# Target maximum atomic spin moment for Fe3NiB4 (Imm2): search over the biaxial strain in the (010) plane

The maximum atomic spin moment of Fe3NiB4 (Imm2) is to be brought to 1.400 μB, within 0.009 μB, by choice of the biaxial strain in the (010) plane. Runs at several settings are calculated with PBEsol in VASP. Runs can be performed at the following settings only: -1.2, 0, +1.2 and +2.4 %.

At +2.4 %, a value of 1.449 μB is found in the first run. Too high a value was returned by the first run, made at an extreme setting. This left settings on a single side, of which 0 % was taken next. It gave 1.345 μB. A straight line through the last two runs reaches the target at about +1.3 %. The nearest available setting, +1.2 %, gives 1.402 μB. The result lies close enough to the target, and no further runs are needed. In total, three runs were made.

A complete list of the runs described above is given in the following table, in order of execution.

| strain (%) | max. spin moment of an atom (μB) |
|---|---|
| 2.4 | 1.449 |
| 0 | 1.345 |
| 1.2 | 1.402 |